The pressure is sought at which ReB2 (P6_3/mmc) has a mean nearest-neighbour distance of 1.926 Å, to within 0.001 Å. The mean nearest-neighbour distance is calculated with PBEsol using the unnamed plane-wave code. Calculations are available only at the following settings: 0, 4, 8, 12 and 16 GPa.

Starting at 0 GPa, the calculation returns 1.952 Å. It is known that pressure usually brings the atoms closer together. As the value was too high, the search moved to 4 GPa, and the result was 1.945 Å. Linear estimation from the last two runs places the target near 14.9 GPa. The closest available setting, 16 GPa, gives 1.926 Å. The result agrees with the target of 1.926 Å within the tolerance, so no further runs were made.

For reference, the runs are tabulated below in the order in which they were made.

| pressure (GPa) | mean nearest-neighbour distance (Å) |
|---|---|
| 0 | 1.952 |
| 4 | 1.945 |
| 16 | 1.926 |